Search among crystals with the cubic Laves structure for a target density

Goal: find which of 8 crystals with the cubic Laves structure has a density of 6.65 g/cm³, within 0.30 g/cm³. Candidates are calculated one at a time with PBE in VASP 6.6.1. For guidance, the table gives the mean atomic mass of every candidate, already known.

```
candidate	mean atomic mass (u)
TlPb2	206.3
NaZr2	68.5
Hf2Nb	150.0
In2Fe	95.2
Zr2Nb	91.8
Na2Zr	45.7
Ni2Cl	50.9
AlO2	19.7
```

Among crystals with the cubic Laves structure, a higher mean atomic mass has mostly gone with a higher density in earlier results, and the choice follows this.

NaZr2 comes first and gives 4.31 g/cm³.

The result is below the target, so the next candidate has a higher mean atomic mass. In2Fe, at 95.2 u, gives 6.78 g/cm³.

With the target, 6.65 g/cm³, met, this is the crystal sought. The search ends after two runs.